We search for the pressure that brings the density of NaPTeSe (P3m1) to 3.80 g/cm³ within 0.02 g/cm³, using PBE in GPAW 26.7.0. We can run calculations only at 0, 1.5, 3 and 4.5 GPa.

A first calculation at 3 GPa returns 3.68 g/cm³.

The current result is too low, and pressure raises the density. The search therefore tries 4.5 GPa next and obtains 3.81 g/cm³. This lies within the tolerance around the target of 3.80 g/cm³, so the search stops after two runs.